We look among 9 crystals of space group P4/nmm for one whose density of states near the Fermi level equals 0.37 states/eV per atom to within 0.01 states/eV per atom. Each candidate in turn receives an AM05 calculation in SIESTA 5.4.2. Previous calculations provide the mean nearest-neighbour distance of all candidates, and the following table summarizes them.

| candidate | mean nearest-neighbour distance (Å) |
|---|---|
| AgMo | 2.67 |
| AlCu2 | 2.47 |
| ZrCu | 2.68 |
| Cu2Sn | 2.56 |
| TiAg | 2.75 |
| TiCu | 2.56 |
| ZrCuSi2 | 2.53 |
| InCu2 | 2.56 |
| ZrAg | 2.88 |

For crystals of space group P4/nmm, previous results indicate that mean nearest-neighbour distance and density of states near the Fermi level mostly rise together, so that a larger mean nearest-neighbour distance points to a higher density of states near the Fermi level. This serves as a guide in the search.

We begin with AgMo, which gives 0.77 states/eV per atom. The value lies above the target. We therefore choose AlCu2, with a smaller mean nearest-neighbour distance of 2.47 Å, and obtain 0.36 states/eV per atom. The crystal therefore satisfies the condition, and the search stops here.